**Choosing among crystals of space group P4mm that contain ruthenium to match a set lattice parameter a**

We want to find, among 12 crystals of space group P4mm that contain ruthenium, one with a lattice parameter a of 2.98 Å, give or take 0.01 Å. Candidates are calculated one after another with PET-OMAD-S in UPET.

The following table lists the candidates together with their mean atomic mass, known beforehand.

| candidate | mean atomic mass (u) |
|---|---|
| Ti2Al3RhRu4 | 68.39 |
| CuRuMo2 | 89.13 |
| Ta2CuRu | 131.63 |
| TaAlCoRu | 91.98 |
| Al3NiIrRu | 72.15 |
| Al3CoNiRu | 49.94 |
| Al7Cu3Ir2Ru2 | 69.01 |
| AlGaNiRu | 64.12 |
| TiCuRuW | 99.08 |
| AlAg2Ru2As | 86.63 |
| Al2NiCuRu2 | 63.06 |
| Ti2CuRu | 65.09 |

For crystals of space group P4mm that contain ruthenium, previous results suggest that the lattice parameter a is usually larger when the mean atomic mass is higher. This steers the search. Starting with Ti2Al3RhRu4, the result is 3.02 Å. Since the value is too high, a crystal with a lower mean atomic mass comes next. That is AlGaNiRu, at 64.12 u, and it yields 2.99 Å. The result meets the target of 2.98 Å, so this is the crystal we wanted.